**Share of As replaced by P as a control parameter for the band gap of GaAs (zinc blende)**

Aim of this experiment: find the share of As replaced by P that brings the band gap of GaAs (zinc blende) to 0.5 eV (tolerance 0.1 eV). Method: PBEsol, as implemented in VASP. In this protocol, the allowed settings are fixed to 0, 25, 50, 75 and 100 %. Intermediate settings cannot be run.

At 75 %, the first calculation gives 1.2 eV. The value is above the target. A single run does not show the direction, so we try 100 % next and obtain 1.5 eV. A straight line through the last two runs reaches the target at about 17 %. The nearest available setting is 25 %, which gives 0.7 eV. From a linear estimate through the two most recent runs, the target should lie at about 6 %. The next run is at 0 %, the nearest available setting, and gives 0.4 eV. With this, the target of 0.5 eV is met within the tolerance, and the search stops.